Searching crystals that contain rubidium for a target volume per atom

To find which of 12 crystals that contain rubidium reaches a volume per atom of 33.33 Å³ within 1.00 Å³, the candidates are calculated in turn with SevenNet-0 in SevenNet.

The candidates are listed below together with their mean atomic mass, which does not need to be calculated.

| candidate | structure | mean atomic mass (u) |
|---|---|---|
| Rb3K3Cu2O2 | P-4m2 | 53.28 |
| RbKHfCl6 | F-43m | 57.31 |
| RbGeBr3 | cubic perovskite | 79.56 |
| CsRbSnBr2Cl4 | I-4m2 | 70.97 |
| RbC8 | Fddd | 20.17 |
| CsRbGe2Br6 | P4/mmm | 84.31 |
| RbK2BiI6 | Fm-3m | 113.40 |
| CsRbSiI5Br | Imm2 | 106.76 |
| CsRbPdIBr5 | Imm2 | 94.58 |
| Rb2O | antifluorite | 62.31 |
| RbCdBr3 | P6_3mc | 87.52 |
| RbTa2O5 | Cmmm | 65.92 |

In earlier results for crystals that contain rubidium, the volume per atom mostly rises with the mean atomic mass, so that a higher mean atomic mass goes with a larger volume per atom. The candidates are chosen accordingly.

The first crystal to be calculated is RbKHfCl6, and the result is 30.39 Å³. The last result falls short of the target, so Rb2O is calculated next, with a higher mean atomic mass of 62.31 u. It gives 26.86 Å³. The calculation for Rb2O did not follow the rule of thumb and moved away from the target. This means the mean atomic mass does not account for everything, and further candidates are tried. Since the value is too low, a candidate with a higher mean atomic mass is chosen next. This is RbGeBr3, whose mean atomic mass is 79.56 u, and its result is 33.99 Å³. This crystal is the one that was looked for, so the search ends here.